For SnO (P4/nmm), the biaxial strain in the (001) plane is sought at which the mean nearest-neighbour distance comes to 2.1937 Å, with a tolerance of 0.0010 Å. The runs are r2SCAN+rVV10 calculations performed in VASP 6.6.1. The set of settings at which runs are possible is limited to -2.25, -1.5, -0.75 and 0 %.

Starting at 0 %, the calculation returns 2.2143 Å. The current value is too high. It is known that stretching a crystal usually moves its atoms apart. The search therefore moves to -0.75 %, which yields 2.2075 Å. A straight line through the last two runs reaches the target at about -2.27 %. The nearest available setting, -2.25 %, gives 2.1937 Å. The target, 2.1937 Å, is thus reached within the tolerance after three runs.